**Finding the pressure that gives Si3Ge3PbC (R3m) a chosen volume per atom**

This search looks for the pressure at which the volume per atom of Si3Ge3PbC (R3m) equals 19.484 Å³, to within 0.060 Å³. All runs are done with PBEsol in GPAW. Only 0, 1.5, 3 and 6 GPa are possible as settings for the runs.

The first run, at 6 GPa, gives 18.809 Å³. The current result is too low, and pressure lowers the volume per atom. The search therefore continues with 1.5 GPa, which gives 19.681 Å³. By a linear estimate from the last two runs, the target lies at about 2.5 GPa. The next run uses the nearest setting, 3 GPa, and gives 19.365 Å³. The target of 19.484 Å³ falls between two neighbouring settings, 1.5 GPa and 3 GPa. Neither result is close enough. The closer of the two is 3 GPa, which gives 19.365 Å³. Drawing a straight line between the results, the target corresponds to about 2.4 GPa.

For reference, the runs described so far are listed below in their original order.

```
pressure (GPa)  volume per atom (Å³)
6                             18.809
1.5                           19.681
3                             19.365
```